Question: at which pressure does the mean nearest-neighbour distance of PdPtGe2 (Pmn2_1) reach 2.5023 Å, within 0.0010 Å? The answer is obtained from PBE calculations in Quantum ESPRESSO. Calculations are available only at 0, 2.5, 5 and 7.5 GPa.

Run 1: 2.5 GPa, result 2.5048 Å. The result is too high. The next setting, 5 GPa, was taken on the side indicated by the fact that pressure usually brings the atoms closer together. It gave 2.4977 Å. Neither 2.5 GPa nor 5 GPa gives a result within the tolerance, although the target 2.5023 Å lies between their results and no setting lies between them. The better of the two is 2.5 GPa, at 2.5048 Å. The linear estimate for the target is about 3.4 GPa.